The goal is to find the pressure at which the band gap of Ca2TaSbO6 (I4/m) comes to 1.56 eV, give or take 0.01 eV. The tool for this is r2SCAN+D3(BJ), run in the unnamed plane-wave code. The calculations could be run only at 0, 2, 4 and 6 GPa.

The search begins at 0 GPa, which gives 1.76 eV.
The first run sat at one end of the range of settings, and its result came out too high. That leaves settings on one side only. The next run, at 4 GPa, gives 1.62 eV.
Following a straight line through the last two points leads to about 5.7 GPa. The nearest setting on offer is 6 GPa, and it yields 1.55 eV.
The value falls within the tolerance. With three runs, the search is complete.